At what share of Sn replaced by Si does the volume per atom of Li2SnF6 (P321) reach 10.76 Å³, to within 0.10 Å³? Calculations with PBEsol in the unnamed code answer the question. Any answer has to come from a short list, since runs are available at 0, 33.3, 66.7 and 100 % and nowhere in between.

At 0 %, the starting point, the result is 11.54 Å³.

The search began at an extreme setting, and the result came out too high. That leaves settings on one side only. Trying 33.3 % next gives 11.02 Å³.

Since the last step helped but did not reach the target, the following run is further along, at 100 %, with a result of 9.87 Å³.

The target lies between the results at 33.3 % and 100 %, so the next run is at 66.7 %, between the two. It gives 10.45 Å³.

Neither 33.3 % nor 66.7 % will do, although the target of 10.76 Å³ sits between their results. These are neighbouring settings, so nothing in between is available. The best that can be offered is 33.3 %, at 11.02 Å³, while a linear estimate places the ideal setting near 49 %.

The full sequence of calculations, as described above, is set out in the table below.

```
share replaced (%)  volume per atom (Å³)
0                                  11.54
33.3                               11.02
100                                 9.87
66.7                               10.45
```